# Tuning of the density of Hf2CrN3 (P-3m1) by biaxial strain in the (0001) plane

For Hf2CrN3 (P-3m1), the biaxial strain in the (0001) plane giving a density of 11.51 g/cm³ within 0.03 g/cm³ is located with PBE calculations in VASP. Calculations can be carried out only at 0, +1.5, +3 and +4.5 %.

The calculation at 0 % yields 11.69 g/cm³. It is known that stretching a crystal usually lowers its density. With the current value too high, +3 % was therefore chosen next, and 11.35 g/cm³ was obtained. Linear estimation from the last two runs gives about +1.6 %. The run is made at +1.5 %, the closest available, with the result 11.51 g/cm³. The target of 11.51 g/cm³ is thus met within the tolerance, and the search is concluded after three runs.